To find where the Poisson's ratio of LiC (Immm) comes to 0.2076, within 0.0010, we vary the biaxial strain in the (001) plane and calculate each setting with PBEsol in Quantum ESPRESSO. We can compute the crystal only at -0.8, 0, +0.8 and +1.6 %.

A first calculation at 0 % yields 0.2250. We are above the target but cannot yet tell which way to move, so the next run uses +0.8 % and returns 0.2166. A linear estimate from the last two results points to about +1.66 %. We run the closest setting, +1.6 %, and get 0.2081. The value falls inside the tolerance around the target, which ends the search after three runs.